Using PBE in SIESTA, we calculate the formation energy of 13 crystals of space group I-4m2 one by one until a value of −0.4049 eV/atom, within 0.1000 eV/atom, is found.

For each candidate, the volume per atom from earlier calculations is given below.

```
candidate     volume per atom (Å³)
TiGaAgRu                      15.5
Zn4CdS5                       21.0
GeSb2Te4                      33.1
YScP2O8                       11.5
TiNbO4                        12.6
LaFePtSi2                     17.4
NbVO4                         12.4
In3Sb2As                      34.4
Al6GaSb7                      30.4
Hf2TiSiO8                     11.7
LaFePtSn2                     23.2
Al3Ga2In2As7                  25.7
InPb                          31.3
```

Earlier results for crystals of space group I-4m2 link a larger volume per atom to a higher formation energy in most cases, and the candidates are chosen accordingly. The first candidate is YScP2O8, with a calculated formation energy of −2.9640 eV/atom. Since the result falls short of the target, the next candidate has a larger volume per atom. This is Al6GaSb7 (30.4 Å³), which gives −0.1908 eV/atom. Since the result exceeds the target, the next candidate has a smaller volume per atom. This is Al3Ga2In2As7 (25.7 Å³), which gives −0.3850 eV/atom. The search is thus complete after three runs, with this crystal as the result.